The search runs over 13 crystals of four elements. The target effective electron mass is 0.25 mₑ, within 0.03 mₑ. One candidate at a time gets an LDA calculation in VASP 6.6.1.

We start from what earlier calculations give us. That is the band gap of every candidate, listed below.

| candidate | structure | band gap (eV) |
|---|---|---|
| Mg3BeHg3S7 | R3m | 0.54 |
| Ba2YTaO6 | C2/m | 3.55 |
| Lu2ScGaO6 | P-6m2 | 2.81 |
| NaAg2PS4 | P-42_1m | 1.29 |
| RbKSn2O3 | R-3m | 0.82 |
| Mg6Te3SeS2 | Cm | 2.00 |
| HfTi2Pb3O9 | Cmmm | 1.95 |
| Hf2TeSO2 | P2_1 | 1.68 |
| SrZr2PbO6 | Fm-3m | 2.98 |
| Rb2KTa3O9 | P3m1 | 2.01 |
| MgZn2CdO4 | Pm | 0.71 |
| MgZn4CdSe6 | P3m1 | 1.06 |
| Li2NbVO6 | R-3 | 1.35 |

Among crystals of four elements, earlier results link the two properties. A larger band gap mostly comes with a larger effective electron mass. That guides the next choice. Take MgZn2CdO4 first. It gives 0.17 mₑ. Below target. We go to RbKSn2O3, with its larger band gap of 0.82 eV, and get 0.23 mₑ. This meets 0.25 mₑ within the tolerance. So the search has found its crystal.